**Solution sheet: mean nearest-neighbour distance of crystals that contain oxygen**

Among 14 crystals that contain oxygen, which one has a mean nearest-neighbour distance of 2.13 Å, within 0.02 Å? Calculations with r2SCAN+SOC in the unnamed code check one candidate at a time.

Each candidate's mean atomic mass is known in advance. It is given below.

```
candidate                  mean atomic mass (u)
SiO2 (Pbca)                                20.0
Sr2TiSnO6 (Fm-3m)                          43.8
AlBiO3 (cubic perovskite)                  56.8
TiSnPb2O6 (Fm-3m)                          67.7
CaTi2PbO6 (P4mm)                           43.9
Sr2HfSnO6 (Fm-3m)                          56.8
Ba2ZrSnO6 (Fm-3m)                          58.1
LaTaO4 (Pbca)                              64.0
GeO2 (P4_12_12)                            34.9
ScNbO4 (P2/c)                              33.6
BaTiO3 (P4mm)                              46.6
NiPdO2 (R-3m)                              49.3
SrTaO3 (cubic perovskite)                  63.3
Sr2ZrSnO6 (Fm-3m)                          48.1
```

Earlier results for crystals that contain oxygen help here. In these, the mean nearest-neighbour distance is mostly larger when the mean atomic mass is higher. Start with SiO2. The result is 1.75 Å. That is too low. So a crystal with a higher mean atomic mass is next: Sr2ZrSnO6, with 48.1 u. It gives 2.21 Å. Linear estimate for the mean atomic mass: about 43.2 u. Nearest remaining candidate: Sr2TiSnO6, with 43.8 u. Result: 2.13 Å. This crystal matches the target. The search ends.